The question is at which biaxial strain in the (0001) plane the density of Sn2Se3S (P-3m1) reaches 5.629 g/cm³, within 0.005 g/cm³. I answered it with PBE+D3(BJ) calculations in VASP. I can only run the calculations at -1, -0.5, 0, +0.5 and +1 %, so the answer has to come from one of those settings.

My first run was at 0 %, which gives 5.655 g/cm³. At this point the value is too high. Since stretching a crystal usually lowers its density, I moved to +0.5 %, which gave 5.630 g/cm³. That meets the target within the tolerance, after two runs.